The task is to pick from 10 films that contain gallium the one whose ionisation energy comes within 0.030 eV of 4.996 eV. Calculations with WC in GPAW are run for one candidate at a time. We start from structures that had already been relaxed with r2SCAN.

We start from what earlier calculations have already established, namely the band gap of each candidate, given in the table that follows.

```
candidate,crystal structure,film,band gap (eV)
Ga2In3As5(100),Imm2,8.4 Å,1.068
GaAlN2(100),Pca2_1,13.6 Å,2.247
GaAs(110),zinc blende,8.0 Å,0.979
GaCuS2(110),I-42d,7.5 Å,1.462
Ga5As2P3(100),C2,17.5 Å,1.055
GaSb(10-10),wurtzite,3.7 Å,1.212
Ga5Sb3As2(100),Imm2,6.3 Å,0.207
AlGaSbAs(11-20),R3m,8.3 Å,0.847
Ga2InAs2P(100),Imm2,8.1 Å,1.147
GaIn2SbAs2(010),Imm2,6.4 Å,0.236
```

To guide the choice, we use what earlier results for films that contain gallium show, namely that a larger band gap usually comes with a higher ionisation energy. Beginning with Ga2In3As5(100), we find 4.904 eV. The value lies below the target, so the next candidate should have a larger band gap. We take GaSb(10-10), with 1.212 eV, and obtain 5.001 eV. So the answer is GaSb(10-10), with 5.001 eV, found after two runs.